Finding the biaxial strain in the (001) plane that gives Al2GaInSe6 (Cm) a target mean nearest-neighbour distance

To find the biaxial strain in the (001) plane that brings the mean nearest-neighbour distance of Al2GaInSe6 (Cm) to 2.421 Å (within 0.001 Å), I ran a series of r2SCAN calculations with VASP 6.6.1. You can't pick an arbitrary value here. Runs are possible only at -1.2, 0, +1.2 and +2.4 %.

The run at +1.2 % is the starting point, and it yields 2.431 Å. The value so far is too high. Since stretching a crystal usually moves its atoms apart, the next setting to try is 0 %, and that gives 2.426 Å. Fitting a straight line to the last two runs suggests −1.2 %. The closest setting on offer is −1.2 %, and the result is 2.421 Å. The result is within the tolerance around the target, which ends the search after three runs.